Tuning the mean nearest-neighbour distance of Ga2B2AsN3 (Pmm2) by changing the pressure

Suppose we need the mean nearest-neighbour distance of Ga2B2AsN3 (Pmm2) to be 1.7019 Å, to within 0.0004 Å. At which pressure does that happen? Calculations with r2SCAN+rVV10 in the unnamed plane-wave code can tell us. For this question, the allowed settings are 0, 1, 2, 3 and 4 GPa. A run at any other setting is not possible.

As a first run, we take 4 GPa. This gives 1.7002 Å. So far the value is too low. Since pressure usually brings the atoms closer together, the next setting should lie on the side this points to, so we try 3 GPa. It gives 1.7021 Å. Since this lies within the tolerance, no further runs are needed.